Which of 12 crystals that contain aluminium has an elastic constant C13 of 69 GPa, within 5 GPa? Candidates are calculated one by one with PET-OMat-S in UPET 0.3.1.

The formation energy of every candidate is known from earlier calculations and listed below.

| candidate | structure | formation energy (eV/atom) |
|---|---|---|
| NbAlWC | P-3m1 | −0.2750 |
| Al3CoPtRh | P4mm | −0.8617 |
| Mn3ZnAl5Cu3 | P4mm | −0.2350 |
| Al4HgAs4Se | R3m | −0.4255 |
| TiNbAl2Pt4 | P4/mmm | −0.8081 |
| InAlN2 | R-3m | −0.3658 |
| Al4GaIr5 | P4/mmm | −0.8362 |
| TiAl2Mo | P4/mmm | −0.2207 |
| ScAlGaN3 | I4mm | −1.0070 |
| AlGa2Fe9 | I4/mmm | −0.1190 |
| AlCo3Pb2 | I4/mmm | 0.3157 |
| AlIn7Sb5As3 | P3m1 | −0.1382 |

In earlier results on crystals that contain aluminium, formation energies and elastic constants C13 mostly move in opposite directions: a higher formation energy, a lower elastic constant C13. That guides the choice.

A first run on TiNbAl2Pt4 returns an elastic constant C13 of 143 GPa.

Above target, so NbAlWC is chosen for its higher formation energy of −0.2750 eV/atom. It yields 141 GPa.

Too high. A crystal with a higher formation energy comes next: AlCo3Pb2, at 0.3157 eV/atom. It gives 65 GPa.

This is the crystal that was looked for.